# Matching a wanted volume per atom for Al2AsP (Pmn2_1) by adjusting the strain along [010] under uniaxial stress

The task is to find the strain along [010] under uniaxial stress that puts the volume per atom of Al2AsP (Pmn2_1) at 21.39 Å³, with a tolerance of 0.03 Å³. We calculate with PBEsol, using ABINIT. The available settings are -2.4, -1.2, 0, +1.2 and +2.4 %. There are no runs at any other setting.

We start at 0 %. That gives 21.65 Å³. We know that stretching a crystal usually gives it more volume. With the current value too high, that points to -1.2 %, and the run there gives 21.53 Å³. Draw a straight line through the last two points: it hits the target near -2.6 %. We take -2.4 %, the closest setting, and get 21.40 Å³. That is close enough to 21.39 Å³, within the tolerance, so the search ends after three runs.